For MgZnO2 (R-3m), the aim is a minimum direct gap of 3.11 eV, within 0.01 eV, and the quantity to be varied is the strain along [0001] under uniaxial stress. The calculations were carried out at the LDA level in GPAW. Before these calculations, the structures were relaxed using PBEsol. Calculations are, however, available only at -3, -2, -1 and 0 %, so the answer must be drawn from these settings alone.

The calculation at -1 % returns 3.00 eV. The result lies below the target, but one run cannot indicate the direction to move. A second run at -3 % gives 3.11 eV. As this is within the tolerance of the target, the search is complete, having required two runs in all.